# Adjustment of biaxial strain in the (10-10) plane to reach the required in-plane stress of NaNbS2 (P6_3/mmc)

At which biaxial strain in the (10-10) plane does the in-plane stress of NaNbS2 (P6_3/mmc) come to −2.749 GPa, within 0.500 GPa? PET-OMAD-S calculations in UPET 0.3.1 were used to find out. The available runs covered -3, -1.5, +1.5 and +3 %, and nothing in between or beyond.

The search started at +3 %, which gave 4.047 GPa.

The last result was too high. The next setting, +1.5 %, was chosen on the side indicated by the fact that more stretching needs more tensile stress. It gave 2.068 GPa.

A straight-line estimate through the last two results gave roughly −2.2 %. Rounded to the nearest available setting, −1.5 %, this yielded −2.405 GPa.

The result met the target of −2.749 GPa within the tolerance, so no further runs were made.